A prescribed lattice parameter c for SiC (wurtzite) and the pressure required to reach it

The aim is to find the pressure that brings the lattice parameter c of SiC (wurtzite) to 5.053 Å, within 0.006 Å. This is done by a sequence of calculations with MEAM in LAMMPS 22 Jul 2025. The settings open to calculation are restricted to 0, 5, 10 and 20 GPa.

The search is begun at 20 GPa, where 4.993 Å is obtained. The value obtained so far is too low. Since pressure usually shortens the lattice parameters, the next run is made at 5 GPa, which gives 5.086 Å.

If the last two runs are joined by a straight line, the target is reached at about 10.3 GPa. The nearest setting that can be used is 10 GPa, where the value is 5.053 Å. This is within the tolerance, and the search ends.